Problem: find the strain along [001] under uniaxial stress for which the calculated transverse strain of Mg2Zn3O5 (I-4m2) lies within 0.1 % of 0.3 %. Method: PBEsol, in VASP. Only the following settings are available for runs: -1.5, -0.75, +0.75 and +1.5 %.

The run at +1.5 % comes first and gives -0.6 %. The value so far is too low. Since a crystal that is stretched in one direction usually shrinks across it, the next setting should be +0.75 %. The run at +0.75 % gives -0.3 %. A straight line through the last two runs reaches the target at about -0.75 %. The nearest available setting is -0.75 %, which gives 0.3 %. We have reached the target of 0.3 % within the tolerance, which ends the search.